PBE calculations in VASP are used to find the share of Zn replaced by Mg at which Zn3CdSe4 (P-43m) has a density of 4.97 g/cm³, to within 0.10 g/cm³. Only the settings 0, 33.3, 66.7 and 100 % are open for runs.

The first run, at 100 %, gives 3.77 g/cm³. First run at an extreme setting: the value is too low. All remaining settings lie on one side of it. Next is 33.3 %, with a result of 4.68 g/cm³. On a straight line through the last two runs, the target falls at about 12 %. The run at 0 %, closest to that, gives 5.17 g/cm³. Neither 0 % nor 33.3 % gives a result within the tolerance, although the target of 4.97 g/cm³ lies between them and no setting lies between the two. The nearer result comes from 0 %: 5.17 g/cm³. Interpolating linearly gives roughly 14 % for the setting that would hit the target.

The table gives every run in the order it was carried out.

| share replaced (%) | density (g/cm³) |
|---|---|
| 100 | 3.77 |
| 33.3 | 4.68 |
| 0 | 5.17 |